Which biaxial strain in the (001) plane sets the density of Cd6HgPbSe8 (Pm) to a given value

The aim is the biaxial strain in the (001) plane at which Cd6HgPbSe8 (Pm) has a density of 6.038 g/cm³ (tolerance 0.004 g/cm³). Runs were done with PBEsol in VASP 6.6.1. There are no runs outside 0, +0.5, +1 and +1.5 %, so intermediate settings cannot be checked.

Starting at +1.5 % gives 5.954 g/cm³. The value so far is too low. Since stretching a crystal usually lowers its density, the next setting to try is +0.5 %, which gives 6.007 g/cm³.

Fitting a line through the last two results puts the target near -0.08 %. I ran the nearest setting, 0 %: 6.036 g/cm³. The target was 6.038 g/cm³, and this result is within the tolerance, which ends the search.